**Tuning the mean nearest-neighbour distance of Sc2ZnSnO6 (P-6m2) by pressure**

At which pressure does the mean nearest-neighbour distance of Sc2ZnSnO6 (P-6m2) reach 2.0284 Å, within 0.0010 Å? PET-OMat-S calculations in UPET answer this. Only 0, 2, 4 and 8 GPa are available as settings for the runs.

A first calculation at 0 GPa yields 2.0367 Å.

So far the result is too high, and pressure usually brings the atoms closer together. The search therefore moves to 2 GPa and obtains 2.0287 Å. That meets the target 2.0284 Å within the tolerance. Search complete after two runs.